**Solution: choosing the share of C replaced by B that gives Hf2Nb4C5 (C2) its wanted shear modulus**

Problem: at which share of C replaced by B does the shear modulus of Hf2Nb4C5 (C2) reach 149.73 GPa, within 2.00 GPa? Calculations with PET-OMat-S in UPET 0.3.1 answer this. The setting must be one of 0, 40, 60, 80 and 100 %, as no other runs are possible.

The first run, at 80 %, gives 133.43 GPa. The result lies below the target. To find the direction, a second run is made at 60 %: 139.10 GPa. The straight line through the last two points meets the target near 23 %. Next, then, is 40 %, with 142.42 GPa. Not far enough yet, so the search continues past the last setting to 0 %, with 150.42 GPa. Since this lies within the tolerance of the target value, no further runs are needed. Exactly 149.73 GPa would lie near 3.4 %, interpolated between the runs.